At which biaxial strain in the (10-10) plane does the mean nearest-neighbour distance of GeTe (R3m) come to 2.8394 Å, within 0.0010 Å? Calculations with PET-OMAD-S in UPET 0.3.1 answer this. The data set covers -2.4, -1.6, -0.8 and 0 % and no intermediate settings.

The first run, at -0.8 %, gives 2.8343 Å. The value so far is too low. Since stretching a crystal usually moves its atoms apart, the next run uses 0 %, which gives 2.8395 Å. That result is close enough to 2.8394 Å, and the search stops after two runs.